## Solution sheet: pressure and the lattice parameter b of Ge5Sn3 (Pm)

At which pressure does the lattice parameter b of Ge5Sn3 (Pm) reach 4.2143 Å, within 0.0050 Å? Calculations with PBEsol in the unnamed code answer this. Runs are possible only at 0, 0.5, 1 and 2 GPa.

First run: 0 GPa. Result: 4.2507 Å.

The value so far is too high. We know that pressure usually shortens the lattice parameters. So the next setting is 0.5 GPa. It gives 4.2379 Å.

The last two runs give a straight line. It reaches the target at about 1.42 GPa. We run at 1 GPa, the nearest setting, and get 4.2253 Å.

This moved toward the target, but not far enough. The next run is at 2 GPa. It gives 4.2016 Å.

The target 4.2143 Å lies between the results for 1 GPa and 2 GPa. Neither result is within the tolerance. The closest is 1 GPa, with 4.2253 Å. A straight line between the two results reaches the target at about 1.46 GPa.